The aim is a maximum zone-centre phonon frequency without LO shift of 277.1 cm⁻¹ (within 10.0 cm⁻¹) among 10 crystals that contain cadmium. PBE calculations in VASP treat one candidate at a time. As a starting point, the table below gives the mean nearest-neighbour distance of each candidate from earlier calculations.

```
candidate	mean nearest-neighbour distance (Å)
CdTe (wurtzite)	2.866
MgCd2S3 (P3m1)	2.514
LiCdAg2 (Heusler)	2.864
Zn2CdS3 (P3m1)	2.387
LiMgCd (half-Heusler)	2.819
Be2Cd2TeSe3 (Pmm2)	2.410
CdTe (P6_422)	2.898
Al2CdS4 (I-4)	2.316
CdAg2Ge (Heusler)	2.930
MgCd2Se3 (P3m1)	2.641
```

Among crystals that contain cadmium, a larger mean nearest-neighbour distance has mostly gone with a lower maximum zone-centre phonon frequency without LO shift in earlier results. The choice of candidates follows this trend.

1. The first candidate, LiMgCd, gives a maximum zone-centre phonon frequency without LO shift of 340.7 cm⁻¹.
2. A larger mean nearest-neighbour distance is needed, and CdTe (P6_422) (2.898 Å) is calculated next, returning 153.4 cm⁻¹.
3. The linear estimate for mean nearest-neighbour distance is about 2.846 Å. Of the remaining candidates, LiCdAg2 (2.864 Å) is nearest and returns 282.1 cm⁻¹.

Matching the target of 277.1 cm⁻¹, this crystal is the one sought, found after three runs.